The task is to find the biaxial strain in the (001) plane at which ZnO2 (Pa-3) has a minimum direct gap of 2.93 eV, within 0.01 eV. Calculations with r2SCAN, run in the unnamed plane-wave code, provide the answer. The available runs cover 0, +1, +2 and +3 % and nothing in between.

A first run at 0 % returns 3.02 eV.

An extreme setting was tried first, and the result was too high. The settings on the far side of it do not exist, so the search turns to +2 %. This run gives 2.93 eV. This result falls inside the tolerance, and the search stops here.